Among 11 crystals that contain hafnium, a crystal with a formation energy of -1.30 eV/atom, within 0.04 eV/atom, was sought. The formation energy was calculated for one candidate at a time with PET-OMat-S in UPET 0.3.1. For each candidate, the mean nearest-neighbour distance is available from earlier calculations and is given in the following table.

| candidate | structure | mean nearest-neighbour distance (Å) |
|---|---|---|
| Hf5SnN6 | C2/m | 2.2247 |
| ZrHfRu4Si4 | P4/mmm | 2.4996 |
| ZrHfCo4 | F-43m | 2.5675 |
| ZrHf2Ti5N4 | Amm2 | 2.1229 |
| Hf5Ge3 | P6_3/mcm | 2.7447 |
| HfNbCo4Si4 | Cmmm | 2.3502 |
| HfTaNb2C4 | R3m | 2.2522 |
| ZrHfTi2Cr8 | P3m1 | 2.5687 |
| Hf6TaC7 | C2/m | 2.2919 |
| HfCuSn | P6_3mc | 2.7076 |
| HfSiS4 | I4_1/amd | 2.2174 |

Among crystals that contain hafnium, a larger mean nearest-neighbour distance has mostly gone with a higher formation energy in earlier results, and the selection was made accordingly. The first candidate is ZrHfTi2Cr8, with a formation energy of -0.07 eV/atom. Too high. Moving to a smaller mean nearest-neighbour distance, the next candidate is ZrHf2Ti5N4 (2.1229 Å), which yields -1.32 eV/atom. This crystal is the one sought, and the search ends after two runs.